Tuning of TiMnO3 (R3c) toward a target band gap by means of the pressure

The question addressed here is which pressure yields a band gap of 1.444 eV for TiMnO3 (R3c), within 0.007 eV. It is answered by r2SCAN calculations in GPAW. The settings accessible to the calculations are restricted to 0, 2, 4 and 8 GPa.

The first calculation, at 0 GPa, gives 1.520 eV. Since the value at the extreme setting used first was too high, the search was continued on the only remaining side, with 4 GPa. A value of 1.446 eV was obtained. Since the deviation from 1.444 eV is within the tolerance, this setting was accepted and the search was terminated after two runs.